# Picking a crystal with a given change in volume per atom from silver-doped crystals

Which of these 9 silver-doped crystals reaches a change in volume per atom of 1.48 % (within 0.04 %)? We check one candidate after another with PET-OMat-S calculations in UPET 0.3.1.

We start from the distance to the site's neighbours of the candidates, which earlier calculations have already provided.

```
candidate  crystal structure                                                               defect  mean distance to neighbours (Å)
MgZnO2                Pmn2_1    Ag-doped, +1% biaxial strain in the (001) plane, cell of 32 atoms                           2.2550
GaCuSe2                I-42d                                           Ag-doped, cell of 32 atoms                           2.6036
BaCu3O4                 Cmmm                                           Ag-doped, cell of 32 atoms                           2.1200
Cd3HgS4                P-43m                                           Ag-doped, cell of 32 atoms                           2.5443
Ta2W2Mo                  R3m                                           Ag-doped, cell of 35 atoms                           2.8303
MgZn2            cubic Laves                                           Ag-doped, cell of 24 atoms                           2.6745
TiVSiGe                 Pmm2                                           Ag-doped, cell of 32 atoms                           2.8266
Cu2Sb                 P4/nmm  Ag-doped, −1.5% biaxial strain in the (001) plane, cell of 24 atoms                           2.7782
SrCu2O3                 Cmmm                                           Ag-doped, cell of 36 atoms                           2.1241
```

To choose among the candidates, we lean on earlier results for silver-doped crystals. In those, a larger distance to the site's neighbours mostly came with a smaller change in volume per atom.

1. Starting with Ag-doped Cd3HgS4, we get −0.35 %.
2. That is too low. The next candidate, Ag-doped BaCu3O4, has a smaller distance to the site's neighbours (2.1200 Å) and gives 1.46 %.

So this crystal matches within the tolerance, and the search stops here.